## Crystals that contain germanium: selection by minimum direct gap

The aim is to find, among 13 crystals that contain germanium, one with a minimum direct gap of 1.28 eV to within 0.10 eV. Candidates are calculated one after another using PBEsol in VASP 6.6.1. Values of the mean nearest-neighbour distance, taken from earlier calculations, are shown for every candidate in the table.

\begin{tabular}{lrr}
\hline
candidate & structure & mean nearest-neighbour distance (Å) \\
\hline
MgGeH6 & R-3 & 1.71 \\
SiGe3Sn2N8 & Pm & 1.84 \\
ZrSiGeN4 & I2\_12\_12\_1 & 1.81 \\
TlGeI2Br & Cm & 2.76 \\
Ge3TeSeS & P3m1 & 2.69 \\
Zr3Ge3N8 & P-6 & 1.91 \\
ZrSi2Ge3 & P3m1 & 2.45 \\
Zn2GeO4 & I-42d & 1.82 \\
CsGeI3 & P4/mbm & 3.15 \\
Zr2HfGeO8 & I-42m & 1.94 \\
Cd3SiGe2N6 & C2/m & 2.08 \\
GeSn3O8 & C2/m & 1.97 \\
GeSn2N4 & P2\_1/m & 1.92 \\
\hline
\end{tabular}

Among crystals that contain germanium, a larger mean nearest-neighbour distance has mostly gone with a smaller minimum direct gap in earlier results. The choice of candidate follows this.

As a starting point, ZrSiGeN4 is calculated, giving a minimum direct gap of 2.91 eV.

The value is above the target. Moving to a larger mean nearest-neighbour distance, the search turns to ZrSi2Ge3 (2.45 Å), which gives 0.33 eV.

The last two results, on a straight line, point to a mean nearest-neighbour distance near 2.21 Å. Among the candidates not yet calculated, Cd3SiGe2N6 (2.08 Å) lies nearest and gives 1.34 eV.

In total three runs were needed to find the crystal that was looked for.